Among 10 crystals of four elements, I look for one with a Fermi velocity of 2.628 ×10⁵ m/s, allowing 0.300 ×10⁵ m/s either way. Each candidate is calculated separately with optB86b-vdW in VASP 6.6.1. I start from the mean nearest-neighbour distance of each candidate, known from earlier calculations:

\begin{tabular}{lr}
\hline
candidate & mean nearest-neighbour distance (Å) \\
\hline
CrFeNiCu (P4mm) & 2.4357 \\
AlCoCuW (P4mm) & 2.4723 \\
CuPtIrRu (P3m1) & 2.6387 \\
LiZnAuSn (F-43m) & 2.8448 \\
CuPtSeO (R3m) & 2.0892 \\
CoPtSeO (R3m) & 2.0659 \\
TaNbAsP (Imm2) & 2.5579 \\
LiMgAuPd (F-43m) & 2.7447 \\
LiMgHgPd (F-43m) & 2.8010 \\
NaTiBrN (R3m) & 2.3735 \\
\hline
\end{tabular}

Within crystals of four elements, the earlier data show that a larger mean nearest-neighbour distance usually means a higher Fermi velocity. This guides which crystal I look at next.

First I calculate LiMgHgPd, which gives 9.460 ×10⁵ m/s.

That is too high, so I turn to a crystal with a smaller mean nearest-neighbour distance: CuPtSeO, whose mean nearest-neighbour distance is 2.0892 Å. It gives 3.765 ×10⁵ m/s.

Too high, so the next candidate should have a smaller mean nearest-neighbour distance. I pick CoPtSeO, with 2.0659 Å, which gives 2.847 ×10⁵ m/s.

This is the crystal I was looking for, so the search ends here.